Here's a search for the biaxial strain in the (100) plane at which CoSbS (Pmn2_1) has a mean nearest-neighbour distance of 2.324 Å (tolerance 0.004 Å). All runs are PBEsol, done in CP2K. The calculations can only be done at -3, -2, -1 and 0 %. Any answer has to come from that set.

Starting at −2 %, the result is 2.297 Å. As the value is too low and stretching a crystal usually moves its atoms apart, the search shifts to 0 %. That run gave 2.334 Å. The linear estimate from the last two runs is about −0.5 %. I used the nearest available setting, −1 %, and got 2.316 Å. That's where the search stops, with no setting inside the tolerance. The target, 2.324 Å, lies between what −1 % and 0 % give, and those two are neighbours. −1 % is the closer of the pair at 2.316 Å, and linear interpolation puts the crossing near −0.6 %.